We looked for the biaxial strain in the (001) plane that brings the volume per atom of Si2SnO6 (C222) to 16.468 Å³, with a tolerance of 0.030 Å³, using PBEsol in VASP. The calculations could be done at -2.4, -1.2, 0, +1.2 and +2.4 % only.

The first run, at 0 %, gives 16.262 Å³.

Since stretching a crystal usually gives it more volume and our value was too low, it made sense to try +2.4 % next. That run gave 16.488 Å³.

That lies within the tolerance of the target, so no more runs are needed.

If we interpolate between our runs, the value would be exactly 16.468 Å³ at roughly +2.19 %.